Finding the biaxial strain in the (0001) plane that gives LiTaO3 (R-3c) the wanted effective hole mass

This page tracks a search: what biaxial strain in the (0001) plane brings the effective hole mass of LiTaO3 (R-3c) to 1.75 mₑ, to within 0.01 mₑ? The calculations use r2SCAN in VASP 6.6.1. Only 0, +1.5, +3 and +4.5 % are available as settings for the runs.

Starting at +4.5 %, we obtain 2.07 mₑ. We begin at the edge of the range and get a value that is too high. This leaves one direction open, so we continue with +3 % and obtain 1.90 mₑ. A straight line through the last two runs reaches the target at about +1.7 %. The nearest available setting is +1.5 %, which gives 1.78 mₑ. The last step goes the right way but not far enough, so we continue to 0 %. It gives 1.71 mₑ. Between 0 % and +1.5 % there is no further setting to try, and neither result falls within the tolerance of the target. The best we have is +1.5 %, which gives 1.78 mₑ. Interpolating linearly, 1.75 mₑ would lie at about +0.9 %.